Starting from 11 sheets that contain molybdenum, candidates were calculated one by one with r2SCAN+rVV10 in the unnamed code to find one with an ionisation energy of 5.752 eV, within 0.200 eV.

The table below lists the mean nearest-neighbour distance of the candidates, taken from earlier calculations.

```
candidate,form,mean nearest-neighbour distance (Å)
MoO3,3 layers,1.75
MoS2,2 layers,2.40
ZnMoO4,2 layers,1.83
WMoSe4,single layer,2.53
CoMoTeO6,single layer,1.85
MoTe4Br,single layer,2.76
WMoTe4,3 layers,2.72
MoSeS,2 layers,2.44
Mo3Se2S4,single layer,2.43
WMoO6,2 layers,1.77
MoTe2,2 layers,2.72
```

The choice of the next candidate was guided by earlier results for sheets that contain molybdenum: in these, a larger mean nearest-neighbour distance was mostly found together with a lower ionisation energy. The first candidate was WMoO6, with an ionisation energy of 9.167 eV. To bring the value down, a larger mean nearest-neighbour distance was needed. WMoTe4, with a mean nearest-neighbour distance of 2.72 Å, came next and gave 4.977 eV. The straight line through the two latest results met the target at a mean nearest-neighbour distance of about 2.54 Å, and WMoSe4, at 2.53 Å, was the nearest candidate left. It gave 5.469 eV. From the last two results, a straight line pointed to a mean nearest-neighbour distance of about 2.42 Å. The remaining crystal closest to this was Mo3Se2S4, with 2.43 Å. Its result was 5.942 eV. With this, the crystal matching 5.752 eV had been found, after four runs.